Among 11 crystals that contain rubidium, one with a formation energy of −2.588 eV/atom, to within 0.090 eV/atom, is sought. Each candidate is calculated in turn with SevenNet-0 in SevenNet 0.13.0.

Below is the volume per atom of each candidate, taken from earlier calculations.

```
candidate,structure,volume per atom (Å³)
RbLiTa2O6,Amm2,13.12
Rb3Bi,Fm-3m,47.06
RbNa3F4,Pm-3m,16.42
Rb2HfI3Cl3,Fmm2,39.95
Rb4BrClF2,P4/m,30.64
RbKLa2Sn4O12,I4/mmm,13.94
Rb2MoAsP,Immm,27.04
RbKAl2Br8,Cmmm,33.74
Rb2Cu3S4,Fmmm,24.04
RbCdCO3F,P-6m2,15.20
RbKAl2F8,Cmmm,14.11
```

Among crystals that contain rubidium, a larger volume per atom has mostly gone with a higher formation energy in earlier results. The search uses this to pick the next candidate. A first calculation for Rb2MoAsP yields −0.048 eV/atom. Since the value is above the target, RbLiTa2O6 is chosen for its smaller volume per atom of 13.12 Å³. Its result is −2.624 eV/atom. This crystal satisfies the target, and no further candidates are needed.